Finding the biaxial strain in the (001) plane that gives Zr2HfTiO8 (Pm) a target effective hole mass

I want the biaxial strain in the (001) plane at which the effective hole mass of Zr2HfTiO8 (Pm) reaches 2.69 mₑ, within 0.03 mₑ. I calculate it with PBEsol in GPAW 26.7.0. The available settings are -3, -1.5, 0, +1.5 and +3 %, and nothing in between.

At 0 % the result is 2.80 mₑ.

Too high, direction unknown. I try +1.5 % and get 2.63 mₑ.

Neither 0 % nor +1.5 % is within the tolerance, although the target falls between their results. Closest: +1.5 %, giving 2.63 mₑ. Linear interpolation puts 2.69 mₑ at about +1.0 %.